The task is set for ZrCu (CsCl type). At which biaxial strain in the (001) plane does its volume per atom come to 16.292 Å³, within 0.006 Å³? Calculations with LDA in VASP are used to answer this. Runs are possible only at -1.5, -0.75, 0, +0.75 and +1.5 %.

The first run is made at 0 %. It gives 16.343 Å³. -1.5 % is chosen next. The reason is that the current value is too high and stretching a crystal usually gives it more volume. The run at -1.5 % gives 16.291 Å³. The target of 16.292 Å³ is therefore reached within the tolerance. The search stops here.